At which biaxial strain in the (001) plane does the mean nearest-neighbour distance of Al3In5AsP7 (Cm) reach 2.434 Å, within 0.002 Å? Calculations with PBEsol in VASP 6.6.1 answer this. Keep in mind that the crystal can be computed at -3, -1.5, 0, +1.5 and +3 % only.

A first run is made at 0 %, and it gives 2.453 Å.

It is known that stretching a crystal usually moves its atoms apart. Since the value so far is too high, this points the search toward −3 %, and that setting gives 2.430 Å.

The results at −3 % and 0 % enclose the target. A run at −1.5 %, in between, gives 2.441 Å.

Since −3 % and −1.5 % are neighbouring settings whose results enclose the target of 2.434 Å, and neither result falls within the tolerance, no available setting meets the target. We report −3 %, which comes closest with 2.430 Å. A straight line between the two results puts the target at about −2.5 %.